Using GPAW with HSE06@PBE, I looked for the biaxial strain in its plane at which the electron affinity of Bi2Te3 (single layer) came to 4.634 eV, allowing a deviation of 0.020 eV. I used structures that had been relaxed beforehand with PBE. The calculations could only be run at -1, 0, +1 and +2 %.

The starting point was 0 %, and the run there gave 4.326 eV. The result fell short of the target, and I did not yet know which way to go, so I ran -1 % next to find out. It gave 4.170 eV. A linear estimate from the previous two points gave about +2.0 %. I ran the nearest available setting, +2 %, which gave 4.626 eV. The result was within the tolerance, which ended the search after three runs.